Using UPET 0.3.1 at the PET-OMat-S level, we looked for a crystal among 11 crystals that contain scandium whose mean nearest-neighbour distance is 1.9237 Å, within 0.0300 Å, one calculation at a time.

The mean atomic mass is already known for each candidate:

```
candidate      structure  mean atomic mass (u)
ScCoO3              R-3c                  30.4
ScVAl2Sb2           F222                  65.6
ScNbGa2           P4/mmm                  69.3
ScCo6Ge6          P6/mmm                  64.2
ScRh3B             Pm-3m                  72.9
Sc2Al2GaInN6          P1                  34.4
ScIr3         Cu3Au type                 155.4
Sc5NiN6            P-3m1                  30.6
Sc4AlInRu2          Pmmm                  65.5
YScAl2Ga4N8        I-4m2                  36.2
Sc2AlInN4           Imma                  36.0
```

Earlier results for crystals that contain scandium suggest that the mean nearest-neighbour distance is mostly larger where the mean atomic mass is higher, and the search uses this as a guide.

The first candidate is ScNbGa2, with a mean nearest-neighbour distance of 2.8951 Å. The result is above the target, so we moved to ScCoO3, whose mean atomic mass is lower at 30.4 u. It gives 1.9354 Å. This is the crystal sought, so the search ends here.